**Selecting a crystal by defect formation energy among point defects in crystals that contain antimony**

Here, 16 point defects in crystals that contain antimony are candidates, and the task is to find one whose defect formation energy is 1.22 eV, within 0.10 eV. Defect formation energy is calculated for each in turn with PBE+D3(BJ) in VASP 6.6.1.

From earlier calculations, the maximum shift of a host atom is known for every candidate:

| candidate | crystal structure | defect | max. shift of a host atom (Å) |
|---|---|---|---|
| Bi5SbTe9 | Cm | Bi-on-Te antisite (site 3 of 6), cell of 30 atoms | 0.08 |
| Bi2Sb2Te3Se3 | C2/m | Bi-on-Sb antisite, cell of 30 atoms | 0.09 |
| SbPO4 | P2_1/m | Sb vacancy, cell of 23 atoms | 1.02 |
| Sb2Te2Se | P1 | Te-on-Sb antisite (site 1 of 4), cell of 30 atoms | 0.09 |
| BiSbTeSe2 | R3m | Sb-on-Te antisite, cell of 35 atoms | 0.10 |
| BiSb3Se6 | R3m | Sb interstitial, cell of 31 atoms | 0.97 |
| AlSbSe3 | P3m1 | Al vacancy, cell of 34 atoms | 0.20 |
| BiSb3Te5S | Cm | Te vacancy (site 3 of 5), cell of 29 atoms | 0.25 |
| Sb2AsS2 | C2/m | S-on-As antisite, cell of 30 atoms | 0.12 |
| InSb3Se6 | R3m | Se vacancy (site 5 of 6), cell of 29 atoms | 0.16 |
| BiSbTe2Se | R3m | H interstitial, cell of 31 atoms | 0.28 |
| Sb2Se3 | R-3m | Sb-on-Se antisite (6-fold site), cell of 35 atoms | 0.13 |
| Sb8Se5S7 | Pm | H interstitial, cell of 41 atoms | 0.19 |
| Bi2Sb2Se3S3 | R3m | Se vacancy (site 2 of 3), cell of 29 atoms | 0.38 |
| BiSbTe2S | R3m | Te interstitial, cell of 36 atoms | 3.05 |
| SbSeI | Pnma | Se vacancy, cell of 23 atoms | 0.53 |

Among point defects in crystals that contain antimony, a larger maximum shift of a host atom has mostly gone with a higher defect formation energy in earlier results. The search uses this as a guide. The first candidate is the Se vacancy in SbSeI, with a defect formation energy of 1.47 eV. The Se vacancy in Bi2Sb2Se3S3 follows, as its maximum shift of a host atom of 0.38 Å is smaller and the last result was too high. The result is 1.81 eV. Contrary to the rule of thumb, the value for the Se vacancy in Bi2Sb2Se3S3 is further from the target, so more than maximum shift of a host atom matters. The search proceeds. Since the result is too high, the S-on-As antisite in Sb2AsS2 is chosen for its smaller maximum shift of a host atom (0.12 Å). It gives -0.12 eV. Drawing a straight line through the last two results points to a maximum shift of a host atom of about 0.30 Å. The H interstitial in BiSbTe2Se, with 0.28 Å, is nearest among those left and gives 1.16 eV. Here the result falls within the tolerance, identifying this crystal as the one looked for.